The task is to find the biaxial strain in the (10-10) plane at which SrGaGeH (P3m1) has a strain normal to the plane of 0.87 %, to within 0.09 %. The answer is sought through PBEsol calculations in CP2K 2026.2. Calculations are available at the following settings only: -2, -1, +1 and +2 %.

The first calculation, at -1 %, yields 0.45 %. Given that a crystal that is stretched in a plane usually gets thinner across it, a value that is too low points towards -2 %. The run at that setting gives 0.90 %. The result meets the target within the tolerance, and the search stops here, after two runs. The runs, interpolated, put exactly 0.87 % at a setting of about -1.93 %.